Which of 10 crystals of space group Ama2 has a transverse speed of sound of 1.20 km/s, within 0.07 km/s? The transverse speed of sound is calculated for one candidate at a time with PET-OMat-S in UPET.

For each candidate, the volume per atom from earlier calculations is given in the table below.

| candidate | volume per atom (Å³) |
|---|---|
| CdAg2SnTe2Se2 | 32.182 |
| Hf3TaSiGe | 18.363 |
| CdAg2SiTe4 | 32.861 |
| MgZnCd2Te4 | 34.123 |
| CuAgHgGeSe4 | 26.010 |
| CdCu2SiS4 | 20.540 |
| Al2Ga2SbAs2P | 24.412 |
| In2CuAgSe4 | 27.248 |
| NbV2Zn | 14.965 |
| Mn2FeGe | 12.094 |

Among crystals of space group Ama2, a larger volume per atom has mostly gone together with a lower transverse speed of sound in earlier results, and the choice of candidates is guided by this. We start with In2CuAgSe4, which gives 1.68 km/s. The result lies above the target. Moving to a larger volume per atom, we calculate CdAg2SnTe2Se2 (volume per atom 32.182 Å³) and find 1.18 km/s. No further crystals need to be examined, since this one meets the target within the tolerance.